# Finding a crystal with a given substitution energy among point defects in crystals that contain molybdenum

The task: among 14 point defects in crystals that contain molybdenum, find one with a substitution energy of 2.206 eV, give or take 0.200 eV. Each candidate is calculated separately with r2SCAN, using the unnamed code.

For each candidate, the change in volume per atom is known from earlier calculations and is shown in the table.

```
candidate,crystal structure,defect,change in volume (%)
Al6CuIrMo,I4mm,"Li-doped, cell of 36 atoms",0.94
SrMoO4,I4_1/a,"K-doped, cell of 48 atoms",1.04
Al2WMo5,P-4m2,"Mn-doped, cell of 32 atoms",-1.03
TaMoN,P4/nmm,"Nb-doped, cell of 24 atoms",0.07
GaMo2C,P6_3/mmc,"Nb-doped, cell of 32 atoms",0.51
Mo3B2,P4/mbm,"P-doped, cell of 30 atoms",1.83
TiTa4Mo5,P4/mmm,"Hf-doped, cell of 40 atoms",0.70
Mo5Si3,I4/mcm,"Ga-doped, cell of 32 atoms",0.56
CrMo3N4,P-6m2,"Cu-doped, cell of 32 atoms",1.27
W2MoN3,R32,"P-doped, cell of 24 atoms",3.99
WMo7N8,Pmm2,"Sn-doped, cell of 32 atoms",2.38
Mo3Se4,R-3,"W-doped, cell of 28 atoms",-0.10
WMo2Si6,C222,"Ga-doped, cell of 36 atoms",0.52
MoO2,fluorite,"F-doped, cell of 48 atoms",0.32
```

This trend holds for point defects in crystals that contain molybdenum in earlier results: a larger change in volume per atom mostly comes with a higher substitution energy. It helps us decide which candidate to try.

The first candidate is F-doped MoO2. Its substitution energy comes out as 0.840 eV.

This is too low, so a crystal with a larger change in volume per atom is chosen next: Cu-doped CrMo3N4, with a change in volume per atom of 1.27 %. It gives 2.188 eV.

This crystal meets the target, and we have found it after two runs.